The task is to find the share of Cd replaced by Mg at which CdO (rock salt) has a bulk modulus of 161.4 GPa, to within 0.8 GPa. The calculations use PBEsol in VASP. Only the settings 0, 25, 50, 75 and 100 % are available for runs.

At 50 %, the first calculation yields 150.5 GPa. The result falls short of the target. A second run at 75 % is needed to see the trend, and it yields 154.6 GPa. The last step went the right way but not far enough. The next run, at 100 %, gives 161.3 GPa. The deviation from the target of 161.4 GPa is within the tolerance, so no further runs are needed.